Which of the crystals that contain lead has the wanted effective hole mass

The task is to find, among 12 crystals that contain lead, a crystal with an effective hole mass of 0.20 mₑ, give or take 0.02 mₑ. We compute the candidates one by one with LDA in GPAW. Earlier calculations give the minimum direct gap of each candidate. They are listed below.

| candidate | structure | minimum direct gap (eV) |
|---|---|---|
| CsPbCl3 | cubic perovskite | 1.4 |
| RbNaPb2Cl6 | P4/mmm | 1.5 |
| TaPb2BiO6 | I4/m | 1.7 |
| GePbTeSe | R3m | 0.3 |
| PbTe | rock salt | 0.5 |
| RbPbI2Br | Pmmm | 1.9 |
| MgPbS2 | R3m | 1.6 |
| Pb4Se3S | Imm2 | 0.9 |
| RbKPb2Cl6 | P4/mmm | 1.4 |
| SnPbO3 | Amm2 | 2.7 |
| Ba2TiPbO6 | Amm2 | 1.5 |
| CsPbBr2F | P4/mmm | 1.4 |

Earlier results show a trend for crystals that contain lead. A larger minimum direct gap usually comes with a larger effective hole mass. We choose candidates with this in mind. The search begins with TaPb2BiO6. The result is 0.45 mₑ. Too high. Next is Pb4Se3S, whose minimum direct gap is smaller, at 0.9 eV. The result is 0.20 mₑ. This crystal fits, and the search is done after two runs.